Density of Ca3ZnF8 (Cmmm) as a function of biaxial strain in the (100) plane

At which biaxial strain in the (100) plane does the density of Ca3ZnF8 (Cmmm) reach 3.374 g/cm³, within 0.009 g/cm³? Calculations with PBEsol in GPAW answer this. Calculations can be done for -3.6, -2.4, -1.2 and 0 % and for no other setting.

A run at 0 % comes first. It gives 3.201 g/cm³. The value so far is too low. We know that stretching a crystal usually lowers its density. This points to -1.2 % as the next setting. It gives 3.258 g/cm³. A linear estimate from the last two runs points to about -3.6 %. We run at -3.6 %, the closest setting available. The result is 3.378 g/cm³. This is within the tolerance of the target, 3.374 g/cm³. The search ends here, after three runs.